Our target is a density of 5.676 g/cm³ for SrNbO3 (cubic perovskite), within 0.010 g/cm³, and the setting to vary is the biaxial strain in the (001) plane. Each run is a MACE-MPA-0 calculation in MACE 0.3.16. Any answer has to come from a short list, since runs are available at -1, 0, +1 and +2 % and nowhere in between.

At +1 %, the starting point, the result is 5.510 g/cm³.

At this point the value is too low. It is well established that stretching a crystal usually lowers its density, so −1 % is the sensible next step. It gives 5.674 g/cm³. That is within the tolerance, so the search stops here.